The goal is a minimum optical phonon frequency of 197 cm⁻¹, to within 5 cm⁻¹, among 16 crystals of four elements. Candidates are calculated one after another with PET-OMat-S in UPET 0.3.1. The bulk modulus of each candidate is known from earlier calculations:

```
candidate    structure  bulk modulus (GPa)
Al3GaIn2Sb6       P3m1               43.53
Zr2TiPdSi4          Pm              136.14
Zr2TiMoN4         P3m1              248.60
Mg2Be2TeSe3        R3m               48.93
Ga2In2Te5S          Cm               18.45
CrNiPdPt          Cmmm              174.09
Mg2Cd3SeS4         R3m               51.79
NiPdPtRu          Pmmm              218.89
LaAl2BiO6           R3              155.88
Ti2Ta2Co5Ni       P4mm              178.90
Zr2TiPtSi4          Pm              141.06
TaMo2CN2            Cm              347.56
YSc2InN4         I-4m2              166.38
Sc4GaB2N7           Cm              118.15
MnZnNiO4          Imma              154.52
ZrWSi2Ge2         Amm2              136.20
```

The bulk modulus serves as a guide here, since earlier results for crystals of four elements show that a higher bulk modulus mostly comes with a higher minimum optical phonon frequency.

Starting with Mg2Cd3SeS4, the minimum optical phonon frequency comes out at 30 cm⁻¹. Below the target. Next is TaMo2CN2, whose bulk modulus is higher at 347.56 GPa, with a result of 195 cm⁻¹. This is the crystal that was looked for. Total: two runs.